Our aim was to locate the biaxial strain in the (0001) plane at which LiAlSn2O6 (R3) has a band gap of 4.225 eV, allowing a deviation of 0.030 eV, and we did this through a series of HSE06@PBE calculations in GPAW 26.7.0. All calculations start from structures that had previously been relaxed with PBEsol. The calculations could only be carried out at -1.2, 0, +1.2 and +2.4 %, so the answer has to be read from these settings.

At −1.2 %, the first calculation returned 4.364 eV. After the first run, made at an extreme of the range, came out too high, the direction of the search was fixed, and the following run at 0 % produced 4.211 eV. The result matches the target of 4.225 eV within the tolerance, and with two runs made the search was finished.